The biaxial strain in the (001) plane at which Hf3Ta2N5 (C2/m) reaches a target density

At which biaxial strain in the (001) plane does the density of Hf3Ta2N5 (C2/m) reach 13.7 g/cm³, within 0.1 g/cm³? r2SCAN calculations in VASP 6.6.1 answer this. Runs are possible at 0, +1.2, +2.4 and +3.6 %, and at no other setting.

A first run at 0 % returns 14.4 g/cm³. We know that stretching a crystal usually lowers its density. With the current value too high, this points to +2.4 %, which yields 13.9 g/cm³.

Through the last two results, a straight line hits the target near +3.4 %. At +3.6 %, the nearest setting we can use, we get 13.7 g/cm³. With this run the target 13.7 g/cm³ is met within the tolerance. The search is complete after three runs.